Finding the pressure that gives W2SeS3 (Cm) a target lattice parameter a

The task is to find the pressure that gives W2SeS3 (Cm) a lattice parameter a of 12.30 Å, to within 0.03 Å. The runs use PET-OMat-S+D3(BJ) in UPET. Calculations are available only at the following settings: 0, 1, 2, 3 and 4 GPa.

Starting at 4 GPa, the run gives 12.07 Å.

The value so far is too low. Since pressure usually shortens the lattice parameters, the next run moves to 2 GPa, which gives 12.29 Å. With this value inside the tolerance, no further runs are needed.